Matching a target formation energy within crystals of space group Cmm2 that contain oxygen

Target: a formation energy of -1.933 eV/atom, within 0.040 eV/atom, among 12 crystals of space group Cmm2 that contain oxygen. Candidates are computed in turn with PBE+U in VASP 6.6.1. Each candidate's volume per atom, taken from earlier calculations:

```
candidate    volume per atom (Å³)
SrYV3O7                     15.09
TbCr3PbO7                   14.28
ZrCr4Pb5O15                 13.21
Ba2CaMn3O9                  12.61
LiCr2BiO6                   12.66
LiCr2SbO6                   12.59
ZrCr4Sn5O15                 13.29
Fe2CoMo3O12                 11.22
LiMn2AsO6                   11.07
Ba3TiMn2O9                  12.93
SrGdAl3O7                   13.47
BaYCr3O7                    14.71
```

For crystals of space group Cmm2 that contain oxygen, earlier results suggest that the formation energy is mostly lower where the volume per atom is larger, so the choice follows the volume per atom. First up is Fe2CoMo3O12, at -1.855 eV/atom. To come down, the next choice is LiCr2SbO6, whose volume per atom of 12.59 Å³ is larger. It gives -1.895 eV/atom. The result meets the target of -1.933 eV/atom, which ends the search with this crystal.